We look for the biaxial strain in the (110) plane at which Al5As2P3 (I-4m2) has a band gap of 1.78 eV. A deviation of up to 0.01 eV is accepted. Each run is an r2SCAN calculation with the unnamed code. Runs can be done at -2.25, -1.5, -0.75 and 0 % and nowhere else. Any answer has to come from one of these settings.

Run 1 is at −0.75 % and gives 1.72 eV.

This is too low. One run does not show which way to go, so we try 0 % next. It gives 1.78 eV.

That is within the tolerance of the target. The search ends here.